Among 12 crystals of space group I-4m2, one with a formation energy of −0.684 eV/atom within 0.050 eV/atom is sought. Candidates are calculated one after another using r2SCAN in GPAW. For each candidate, the mean atomic mass is available in advance:

| candidate | mean atomic mass (u) |
|---|---|
| SrMnCuAs2 | 71.2 |
| SnSbO4 | 50.7 |
| AlIn2Sb3 | 103.7 |
| AlIn2SbAs2 | 88.0 |
| SnBiO4 | 65.3 |
| GaSb | 95.7 |
| GeBi2Te4 | 143.0 |
| CaMgNCl | 28.5 |
| TiBN2Cl | 24.4 |
| Zn3Se2S | 64.4 |
| AlIn2As2P | 72.9 |
| SnAsO4 | 42.9 |

In earlier work on crystals of space group I-4m2, crystals with a higher mean atomic mass were mostly found to have a higher formation energy. The search uses this tendency to select candidates. Calculated first, Zn3Se2S has a formation energy of −0.897 eV/atom. Since the result is too low, SrMnCuAs2 is chosen next for its higher mean atomic mass (71.2 u). Its calculation yields −0.757 eV/atom. The value lies below the target. The search therefore moves to AlIn2As2P, with a higher mean atomic mass of 72.9 u, and obtains −0.465 eV/atom. The search ended without a match. The results so far and the rule that guided the search place the wanted crystal at a mean atomic mass between 71.2 u and 72.9 u, but none of the untried candidates lies in that range. The closest result was that of SrMnCuAs2, at −0.757 eV/atom.